**Tuning NbV2In (Ama2) to a target volume per atom by way of the biaxial strain in the (001) plane**

The question is at which biaxial strain in the (001) plane the volume per atom of NbV2In (Ama2) comes to 16.93 Å³, within 0.02 Å³. It is settled by PET-OMat-S calculations run in UPET. The settings open to us are limited to -1.5, -0.75, 0, +0.75 and +1.5 %.

First run at −0.75 % gives 16.63 Å³. Stretching a crystal usually gives it more volume. With the current value too low, that points to 0 %, which gives 16.74 Å³. A linear estimate from the last two runs points to about +1.30 %. The closest available setting, +1.5 %, gives 16.93 Å³. Target reached within the tolerance after three runs, so no further runs are needed.